## Target minimum direct gap in crystals that contain magnesium: candidate search

Which of 11 crystals that contain magnesium has a minimum direct gap of 1.7 eV, within 0.1 eV? The minimum direct gap is calculated with revPBE in FLEUR MaX-R8.1 for one candidate at a time. All crystal structures come from a prior relaxation with PBEsol. Candidates, with mean atomic mass as already known:

| candidate | structure | mean atomic mass (u) |
|---|---|---|
| Mg2ZrHfO6 | Fm-3m | 41.4 |
| Mg4TeSe3 | P3m1 | 57.7 |
| MgZnO2 | C2/m | 30.4 |
| Mg4TiN4 | P-43m | 22.3 |
| MgZn4Se2S3 | R3m | 54.0 |
| Mg3ZnO4 | Pm-3m | 25.3 |
| MgZnTe2 | P-4m2 | 86.2 |
| Mg3ZnO4 | R-3m | 25.3 |
| Mg3Cd2O5 | I4/mmm | 37.8 |
| MgSnO3 | R-3 | 38.2 |
| MgTe2 | Pa-3 | 93.2 |

The choice relies on earlier results for crystals that contain magnesium: where the mean atomic mass is higher, the minimum direct gap is mostly smaller.

The first candidate is MgZnO2, with a minimum direct gap of 2.4 eV.

A candidate with a higher mean atomic mass should bring the value down. The next one is MgZn4Se2S3, whose mean atomic mass is 54.0 u, and it gives 1.9 eV.

From a straight line through the last two points, the target corresponds to a mean atomic mass of about 63.4 u. Mg4TeSe3, at 57.7 u, comes nearest among those left and yields 1.9 eV.

Above target. MgZnTe2, whose mean atomic mass is higher at 86.2 u, gives 1.7 eV.

With a target of 1.7 eV, this crystal meets the criterion, and no further crystals are needed.